This search aims to identify, among 11 crystals of space group P4/mmm, one whose elastic constant C33 equals 311.12 GPa within 10.00 GPa. The elastic constant C33 of each candidate is computed individually with SevenNet-l3i5 in SevenNet 0.13.0. The following table gives, for each candidate, the formation energy taken from earlier calculations.

| candidate | formation energy (eV/atom) |
|---|---|
| Ba3HfSn2O9 | -2.59 |
| NbSnPb2O6 | -1.64 |
| Mg2ZnCdO4 | -1.82 |
| KLaTa2O6 | -2.78 |
| NaYSi2O6 | -2.67 |
| TiNbAl5Co | -0.34 |
| Na2ZnPt | -0.04 |
| Mg2ZnCdSe4 | -0.81 |
| Mg2ZnCdS4 | -0.93 |
| HfVN2 | -1.37 |
| Sr2CaHf3O9 | -3.33 |

In earlier results for crystals of space group P4/mmm, the formation energies and elastic constants C33 mostly move in opposite directions: a higher formation energy goes with a lower elastic constant C33. The search draws on this. Beginning with Mg2ZnCdSe4, the calculation yields an elastic constant C33 of 105.26 GPa. This is below the target, so a crystal with a lower formation energy is taken next. The choice is Ba3HfSn2O9, whose formation energy is -2.59 eV/atom, and it gives 277.77 GPa. A linear estimate through the last two points indicates a formation energy of about -2.93 eV/atom for the target. The remaining candidate nearest to this is KLaTa2O6, at -2.78 eV/atom, which gives 386.84 GPa. The result lies above the target. Moving to a higher formation energy, the next candidate is NaYSi2O6 (-2.67 eV/atom), which gives 305.14 GPa. With this result inside the tolerance, the search identifies this crystal as the one sought.